**Tuning the strain normal to the plane of MgGeP2 (I-42d) by biaxial strain in the (100) plane**

This entry seeks the biaxial strain in the (100) plane at which MgGeP2 (I-42d) has a strain normal to the plane of 1.1 %. A deviation of 0.2 % is accepted. The runs use r2SCAN in the unnamed code. Runs are available only at the following settings: -2, -1, +1 and +2 %.

The search starts at +2 %. The value there is -2.0 %. The value so far is too low. It is known that a crystal that is stretched in a plane usually gets thinner across it. The next setting is chosen on the side this points to. That setting is +1 %. It gives -1.0 %.

Drawing a straight line through the last two results gives about -1.1 %. The closest setting available is -1 %. It yields 1.0 %. This lies within the tolerance, and the search ends.